## Searching crystals that contain zinc for a chosen formation energy

The search covers 9 crystals that contain zinc. Its aim is a formation energy of -0.5223 eV/atom, within 0.0500 eV/atom. Each step is one calculation with PBE in Quantum ESPRESSO. The following table lists each candidate with its mean atomic mass.

```
candidate	mean atomic mass (u)
Zn2SnO4 (Pbam)	44.78
Mg4ZnSe5 (C2/m)	55.75
Mg2ZnCdO4 (P4mm)	36.30
Zn4CdTeS4 (R3m)	62.98
Zn2Cd2Te3Se (R3m)	102.17
Zn4Te2SeS (Pm)	78.47
ZnAl4Cu (I422)	39.48
Mg2ZnCdO4 (R3m)	36.30
Zn7HgSeS7 (Pm)	60.10
```

The choice of candidate follows a rule for crystals that contain zinc. In earlier results, a higher mean atomic mass mostly came with a higher formation energy.

Candidate one is Mg2ZnCdO4 (P4mm). The calculated value is -1.8339 eV/atom. The result falls short. Next comes Zn4Te2SeS, with a higher mean atomic mass of 78.47 u. The calculation gives -0.5547 eV/atom. This result meets the target of -0.5223 eV/atom. The search ends with this crystal.